Here we ask which of 10 crystals of space group I-4m2 comes within 0.2 of an electronic permittivity of 8.5. Calculations with PBEsol in VASP are run for one candidate after another. Here are the values of band gap for the candidates, known from earlier calculations.

```
candidate,band gap (eV)
Al5As2P3,1.32
Hf2TiSiO8,3.76
Sc2AlInN4,1.34
B3PN2,1.11
TiBN2Cl,1.30
MgZn2S3,2.39
ZrGeO4,3.07
Hf2SiSnO8,3.47
CsGaF4,5.65
HfGe2SnO8,2.37
```

Earlier results show that, for crystals of space group I-4m2, the electronic permittivity is mostly lower where the band gap is larger. This is the rule we use to pick candidates. The search opens with HfGe2SnO8, whose calculated electronic permittivity is 4.4. Too low. The next candidate should have a smaller band gap, so we pick TiBN2Cl, with 1.30 eV, and get 10.3. Drawing a straight line through the last two results, we expect the target near a band gap of 1.63 eV. The closest remaining candidate is Sc2AlInN4, at 1.34 eV, which gives 8.6. This is the crystal we were looking for.